The aim is to find the biaxial strain in the (010) plane that gives W6Mo (Fmmm) a volume per atom of 15.96 Å³, within 0.04 Å³. This is worked out with a series of calculations using PBEsol in VASP. The possible settings are -2, -1, 0, +1 and +2 %. Runs at other values are not an option.

The first run, at +2 %, gives 16.03 Å³.
Physics gives a clear hint here, since stretching a crystal usually gives it more volume. As the value so far is too high, the next step is 0 %, which yields 15.67 Å³.
With the target caught between 0 % and +2 %, +1 % is the natural next step. It gives 15.85 Å³.
The target of 15.96 Å³ turns out to lie in a gap between two neighbouring settings, +1 % and +2 %. Neither result is within the tolerance, so no setting qualifies. The closer one is +2 %, with 16.03 Å³, and a straight-line estimate between them places the target at about +1.6 %.

The table below lists every run described above, in the order in which they were made.

```
strain (%)  volume per atom (Å³)
2                          16.03
0                          15.67
1                          15.85
```